Searching among point defects in crystals that contain nitrogen for a chosen substitution energy

The aim of this search is to find which of 14 point defects in crystals that contain nitrogen has a substitution energy of -3.04 eV, within 0.30 eV. The substitution energy is calculated with MACE-MPA-0 in MACE for one candidate at a time.

Earlier calculations provide the change in volume per atom of each candidate, and the table below summarises them.

| candidate | crystal structure | defect | change in volume (%) |
|---|---|---|---|
| GaInN2 | P3m1 | Zn-doped, cell of 36 atoms | 1.022 |
| Sc2AlN3 | P-3m1 | Si-doped, cell of 24 atoms | -1.132 |
| Ga2InN3 | P3m1 | Mg-doped, cell of 24 atoms | -1.587 |
| AlB2N3 | I-4m2 | Cd-doped, cell of 30 atoms | 3.568 |
| Ti2CN | P4/mmm | Se-doped, cell of 32 atoms | 4.364 |
| Ta2NbN3 | P-6 | O-doped, cell of 36 atoms | 0.288 |
| Hf3TaNb2N6 | P3m1 | V-doped, cell of 48 atoms | -0.820 |
| GaB2N3 | Imm2 | C-doped, cell of 30 atoms | 1.022 |
| Si3Ge3N8 | Imm2 | S-doped, cell of 28 atoms | 5.844 |
| TaNbCN | P3m1 | B-doped, cell of 36 atoms | 0.313 |
| Nb2CN | P-6m2 | Cl-doped, cell of 48 atoms | 1.500 |
| ScGaN2 | R-3m | O-doped, cell of 28 atoms | 0.499 |
| YSc3InN5 | R3m | O-doped, cell of 40 atoms | -0.201 |
| TiN | rock salt | B-doped, cell of 32 atoms | 1.221 |

Earlier results suggest a useful rule for point defects in crystals that contain nitrogen: where the change in volume per atom is larger, the substitution energy is mostly higher as well. The search followed this rule in choosing candidates.

Starting with S-doped Si3Ge3N8, the calculated substitution energy is 3.64 eV. Since the result lies above the target, the next candidate should have a smaller change in volume per atom. This is O-doped YSc3InN5, with -0.201 %, and its calculation gives -3.05 eV. The result agrees with the target of -3.04 eV within the tolerance, and the search among the crystals ends here.